Question: at which biaxial strain in the (010) plane does the volume per atom of Si2GeSnO8 (C2) reach 14.864 Å³, within 0.050 Å³? Answered with r2SCAN calculations in VASP. Runs are limited to -2, -1, 0, +1 and +2 %.

Run 1 at 0 % yields 15.094 Å³. The last result is too high, and stretching a crystal usually gives it more volume. The next run therefore uses -2 % and gives 14.631 Å³.

The last two points put the target near -1.0 % on a straight line. Run at -1 %, the nearest available, gives 14.862 Å³. That lies close enough to the target of 14.864 Å³, and the search stops here after three runs.